For Al (fcc), the aim was to find the strain along [110] under uniaxial stress at which the volume per atom came to 15.894 Å³, to within 0.006 Å³. This was done by calculations with PET-MAD-S 1.6, using UPET. Only the settings -1, -0.5, 0, +0.5 and +1 % were open to calculation.

Starting at -0.5 %, the calculation gave 15.907 Å³. Because stretching a crystal usually gives it more volume, and the value up to this point was too high, -1 % was taken as the next setting. It yielded 15.877 Å³. The search ended without success. Between the neighbouring settings -1 % and -0.5 % the result crossed the target of 15.894 Å³, but both values lay outside the tolerance. The nearer of the two was -0.5 %, at 15.907 Å³, and a straight line between them gave about -0.72 % for the target.